Screening crystals of space group Pnma for a target volume per atom

To find a volume per atom of 16.4 Å³ within 0.3 Å³ among 12 crystals of space group Pnma, we calculated the candidates one at a time with CHGNet 0.3.0 in the chgnet package.

The mean atomic mass is already known for every candidate and is listed below.

```
candidate	mean atomic mass (u)
TiB	29.3
NiGe	65.7
MoAs	85.4
HfPdSi	104.3
NiSi	43.4
FeB	33.3
Cs2Se	114.9
ScGaO3	32.5
ScCoSi	44.0
MnP	43.0
NaMnPO4	24.7
HfSi	103.3
```

Among crystals of space group Pnma, a higher mean atomic mass has mostly gone with a larger volume per atom in earlier results, and the search uses that as a guide.

The first candidate is ScCoSi, with a volume per atom of 14.6 Å³. The result is below the target, so the next candidate should have a higher mean atomic mass. NiGe, with 65.7 u, comes out at 13.7 Å³. NiGe didn't behave as the rule of thumb suggests, and the result drifted from the target. Other factors besides the mean atomic mass matter here, and we keep going. Since that is too low, we pick MoAs, whose mean atomic mass is higher at 85.4 u. Its result is 16.6 Å³. That fits, so the search stops with this crystal.